Using UPET 0.3.1 with PET-OMAD-S, we search for the share of Ge replaced by C that brings the mean nearest-neighbour distance of Si4Ge5Sn (Imm2) to 1.9638 Å within 0.0200 Å. No setting other than 0, 40, 60, 80 and 100 % can be sampled.

The first run, at 100 %, gives 1.9068 Å.

The first run used a setting at one end of the available range and gave a value below the target, so only settings on one side remain. The next run, at 80 %, gives 1.9591 Å.

This lies within the tolerance, and the search ends after two runs.